The question: at which biaxial strain in the (0001) plane does the in-plane stress of MgCd2O3 (P-3m1) reach -4.66 GPa, within 0.50 GPa? Calculations with PBE in VASP answer it. Runs are available only at -2, -1, +1 and +2 %.

We begin at -1 %. The result is -2.34 GPa.

So far the value is too high. We know that more stretching needs more tensile stress. The search therefore moves to -2 %. The result is -4.84 GPa. The target was -4.66 GPa. This result lies within the tolerance, so we stop after two runs.